### Screening crystals that contain gadolinium for a target volume per atom

The question is which of 9 crystals that contain gadolinium has a volume per atom of 26.324 Å³, within 0.500 Å³. The volume per atom is calculated with CHGNet 0.3.0 in the chgnet package, one candidate after the other.

The mean atomic mass is already known for each candidate:

```json
[
  {"candidate": "Gd2O3 (P-3m1)", "mean atomic mass (u)": 72},
  {"candidate": "GdIn5Rh (P4/mmm)", "mean atomic mass (u)": 119},
  {"candidate": "GdVO4 (I4_1/amd)", "mean atomic mass (u)": 45},
  {"candidate": "Gd2SO2 (P-3m1)", "mean atomic mass (u)": 76},
  {"candidate": "GdSn3 (Cu3Au type)", "mean atomic mass (u)": 128},
  {"candidate": "GdInAu (P-62m)", "mean atomic mass (u)": 156},
  {"candidate": "Gd2O3 (C2/m)", "mean atomic mass (u)": 72},
  {"candidate": "GdPtBi (half-Heusler)", "mean atomic mass (u)": 187},
  {"candidate": "GdH3O3 (P6_3/m)", "mean atomic mass (u)": 30}
]
```

In earlier results for crystals that contain gadolinium, the mean atomic mass and the volume per atom mostly rise together. A higher mean atomic mass points to a larger volume per atom. This guides the search. The first candidate is Gd2O3 (P-3m1). Its volume per atom comes out as 14.504 Å³. This is too low. So a crystal with a higher mean atomic mass is next: GdInAu, with 156 u. It gives 23.927 Å³. By a straight line through the last two points, the target lies at a mean atomic mass near 177 u. We pick GdPtBi, with 187 u. It gives 26.235 Å³. This is the crystal the search looked for.